Which of these 10 crystals of three elements has a band gap of 0.293 eV, to within 0.040 eV? We work through them one at a time with SCAN in VASP 6.6.1. The crystal structures were relaxed beforehand with PBE, not with the method used for these values.

We have the mean atomic mass for all candidates in hand. Here it is.

```
candidate     structure  mean atomic mass (u)
Pd6SiGe2             P3                    90
GaInSb2            P3m1                   107
BiFeO3              R3c                    63
HfMo2N3            C2/m                    69
AuBi8Sb            C222                   199
Pb2TeS           P4/mmm                   144
VCoSi      half-Heusler                    46
Si2CN4             Aea2                    18
GeSnN2             Ima2                    55
ZrZnP             P-62m                    63
```

Among crystals of three elements, a higher mean atomic mass mostly goes with a smaller band gap, according to earlier results. This tells us where to look first.

We start with Si2CN4, which gives 4.893 eV. Above target, so we go to AuBi8Sb, whose mean atomic mass is higher at 199 u. Result: 0.000 eV. To bring the value up we choose a lower mean atomic mass: Pb2TeS has 144 u and gives 0.289 eV. That is within the tolerance, so this is the crystal we were looking for.